Which of 12 crystals that contain tin has a density of 3.9 g/cm³, within 0.2 g/cm³, was determined by calculating the density of the candidates one by one with PW91 in VASP. The mean atomic mass of each candidate, which is already known, is listed in the following table.

```
candidate         mean atomic mass (u)
SiGe6Sn5 (P31m)                     88
SnP (rock salt)                     75
GeSn (rock salt)                    96
SnSb (rock salt)                   120
Si5Sn (R32)                         43
CaSnB2O6 (R-3)                      28
PtSn2 (fluorite)                   144
Si3Ge3Sn2 (Cm)                      67
CaLiSn2 (F-43m)                     71
Au5Sn (R32)                        184
In7Au4Sn (P-43m)                   143
HfSnSe4 (P-4m2)                    102
```

For crystals that contain tin, earlier results indicate that the density is mostly higher when the mean atomic mass is higher. This relation was applied in selecting the candidates.

The calculation for HfSnSe4, chosen as the first candidate, yielded 6.6 g/cm³. The result lay above the target. Accordingly, a candidate with a lower mean atomic mass was selected, namely Si3Ge3Sn2 (67 u), which gave 4.4 g/cm³. This result is too high, so a crystal with a lower mean atomic mass was chosen next: Si5Sn, whose mean atomic mass is 43 u. It gave 4.0 g/cm³. Agreement within the tolerance was thereby obtained, and the search among the crystals was ended after three runs.